The target is a lattice parameter c of 4.248 Å, within 0.070 Å, among 10 crystals with the wurtzite structure. We evaluate the candidates singly with GFN1-xTB in tblite. For every candidate, we know the mean atomic mass in advance, as the table shows.

```json
[
  {"candidate": "BeTe", "mean atomic mass (u)": 68.31},
  {"candidate": "SiSn", "mean atomic mass (u)": 73.40},
  {"candidate": "AgCl", "mean atomic mass (u)": 71.66},
  {"candidate": "BP", "mean atomic mass (u)": 20.89},
  {"candidate": "GeSn", "mean atomic mass (u)": 95.67},
  {"candidate": "SiGe", "mean atomic mass (u)": 50.36},
  {"candidate": "InP", "mean atomic mass (u)": 72.90},
  {"candidate": "CuCl", "mean atomic mass (u)": 49.50},
  {"candidate": "BN", "mean atomic mass (u)": 12.41},
  {"candidate": "CuI", "mean atomic mass (u)": 95.22}
]
```

Earlier work on crystals with the wurtzite structure shows the lattice parameter c mostly rising together with the mean atomic mass, so candidates with a higher mean atomic mass are expected to have a larger lattice parameter c.

Our first calculation, on BP, returns 5.336 Å.

Since the value lies above the target, we choose a lower mean atomic mass and calculate BN (12.41 u), which gives 4.208 Å.

This crystal is the one the search looks for, so it ends here.